# Finding the strain along [0001] under uniaxial stress that gives InP (wurtzite) a target volume per atom

At which strain along [0001] under uniaxial stress does the volume per atom of InP (wurtzite) reach 25.980 Å³, within 0.030 Å³? I answer this with r2SCAN calculations in VASP 6.6.1. I can give results for -1, 0, +1 and +2 % only, since these are the settings at which runs are possible.

Starting at 0 %, I get 25.730 Å³. The value so far is too low. Since stretching a crystal usually gives it more volume, I moved to +2 %, which gave 26.043 Å³.

I next take +1 %, between 0 % and +2 %, since the target lies between their results. This gives 25.879 Å³. Between +1 % and +2 % there is no further setting to try, and the target of 25.980 Å³ lies between their results. Neither result is within the tolerance, so I report the closer one, +2 %, with 26.043 Å³. Linear interpolation suggests the target would be reached at about +1.6 %.